This search looks for the pressure that brings the minimum direct gap of GaN (zinc blende) to 2.914 eV within 0.020 eV. All runs use G0W0@PBE in ABINIT. These results rest on structures relaxed earlier with PBEsol. At present, the calculations can be carried out at 0, 2, 4, 6 and 8 GPa only.

A first run at 2 GPa comes out at 2.832 eV. Next comes 0 GPa, because the value is too low and one run alone does not tell which way to go. This gives 2.749 eV.

The linear estimate through the last two points is about 4.0 GPa. At 4 GPa, the nearest setting available, the result is 2.913 eV. This lies within the tolerance, so the search ends here.